**Finding the pressure that gives MgB2 (P6/mmm) a target mean nearest-neighbour distance**

Here the goal is a mean nearest-neighbour distance of 1.986 Å for MgB2 (P6/mmm), to within 0.003 Å, by adjusting the pressure. I did the calculations with WC in SIESTA. Runs are only possible at 0, 5, 10 and 20 GPa, so I'll stick to those.

My first run was at 0 GPa, which gives 2.024 Å. The result so far is too high, and pressure usually brings the atoms closer together. That points to 10 GPa, and the run there gave 1.987 Å. That meets the target within the tolerance, after two runs.